Using PBE in FLEUR MaX-R8.1, calculate the minimum direct gap of 11 crystals that contain tellurium one by one until one comes to 2.1 eV within 0.1 eV. Structures were relaxed beforehand with r2SCAN. Each candidate's mean atomic mass, known beforehand, is listed below.

```
candidate        structure  mean atomic mass (u)
Na2Te         antifluorite                    58
MgTe             rock salt                    76
Cd2TeSe              P-4m2                   108
Pb6Te2SeS3            C2/m                   139
MgTe             NiAs type                    76
ZnCd2Te2Se            Imm2                   104
Mg2Cd2Te2SeS          Pmm2                    80
La2BeSb2Te           P-6m2                   110
TlBiTe2               R-3m                   167
Cd2TeSe                 Cm                   108
Pb4TeSeS2             C2/m                   137
```

Guide for the search: among crystals that contain tellurium, the mean atomic mass and the minimum direct gap have mostly moved in opposite directions in earlier results, a higher mean atomic mass going with a smaller minimum direct gap.

Run 1: Cd2TeSe (P-4m2), with a minimum direct gap of 0.5 eV.

Going to a lower mean atomic mass because the value is too low: MgTe (rock salt), mean atomic mass 76 u, result 2.2 eV.

This is the crystal sought (target 2.1 eV). Search stopped after two runs.